**Controlling the mean nearest-neighbour distance of NaI (rock salt) by strain along [111] under uniaxial stress**

Calculations with PBE+D3 in SIESTA serve to find the strain along [111] under uniaxial stress that brings the mean nearest-neighbour distance of NaI (rock salt) to 3.199 Å, to within 0.001 Å. Calculations are available only at -4.5, -3, -1.5 and 0 %, so the answer must be chosen from these settings.

A first calculation at 0 % yields 3.203 Å. It is known that stretching a crystal usually moves its atoms apart. The present value is too high, so the search moves to −3 % and obtains 3.194 Å. A linear estimate from the last two results puts the target at about −1.3 %, so the run is made at −1.5 %, the closest setting available, and gives 3.199 Å. With this result inside the tolerance, the search stops.